This section looks for the pressure at which the lattice parameter a of Si2SnO6 (C2) comes to 9.0628 Å (to within 0.0300 Å). The calculations use PET-OMat-S in UPET 0.3.1. A run may be requested at 0, 1.5, 3 and 6 GPa, but not at any other setting.

A first calculation at 6 GPa yields 8.7319 Å. As things stand the result is too low. We know that pressure usually shortens the lattice parameters, and this points towards 3 GPa. That setting gives 9.0471 Å. That is close enough to the target to count, and the search ends here.